Finding the biaxial strain in the (010) plane that gives Si5Ge2SnC4 (Cm) a target density

The target is a density of 4.27 g/cm³ for Si5Ge2SnC4 (Cm), with a tolerance of 0.01 g/cm³. We vary the biaxial strain in the (010) plane and compute each setting with PBEsol in GPAW 26.7.0. The setup permits runs at 0, +0.75, +1.5 and +2.25 %. No intermediate or further settings enter the calculation.

The first run, at 0 %, gives 4.40 g/cm³. So far the value is too high. We know that stretching a crystal usually lowers its density. The next run therefore uses +0.75 % and returns 4.36 g/cm³. A straight line through the last two runs reaches the target at about +2.44 %. The nearest available setting is +2.25 %, and it gives 4.27 g/cm³. The result meets the target of 4.27 g/cm³ within the tolerance, so the search stops here.

The table that follows gives the complete list of runs, ordered as we perform them.

| strain (%) | density (g/cm³) |
|---|---|
| 0 | 4.40 |
| 0.75 | 4.36 |
| 2.25 | 4.27 |